Target: a band gap of 0.33 eV, with a tolerance of 0.08 eV. Candidates: 13 crystals that contain indium. Each is calculated in turn with HISS+SOC in the unnamed plane-wave code.

For each candidate, the volume per atom from earlier calculations is listed here.

| candidate | volume per atom (Å³) |
|---|---|
| Al5In3Sb4As4 (Cm) | 28.271 |
| AlIn3P4 (P3m1) | 23.907 |
| In5As4P (Imm2) | 27.285 |
| Al3Ga2InP6 (P3m1) | 20.991 |
| GaInTe2 (I4/mcm) | 30.649 |
| AlIn3Sb4 (P3m1) | 32.951 |
| Al4In2Sb4AsP (Cm) | 28.046 |
| Al2InSb2P (P3m1) | 27.593 |
| Al5Ga2InSb4As4 (P1) | 26.877 |
| Al3Ga2InSb6 (P3m1) | 29.641 |
| Al3Ga2InN6 (P3m1) | 11.319 |
| Al5GaIn2Sb4As4 (P1) | 27.566 |
| Al3Ga2InAs6 (P3m1) | 23.413 |

The choice is guided by earlier results for crystals that contain indium, where a larger volume per atom mostly went along with a smaller band gap.

For Al5In3Sb4As4, the first crystal calculated, the band gap is 0.79 eV. That result is too high, so a crystal with a larger volume per atom comes next: GaInTe2, whose volume per atom is 30.649 Å³. It gives 0.28 eV. This crystal meets the target, and the search ends after two runs.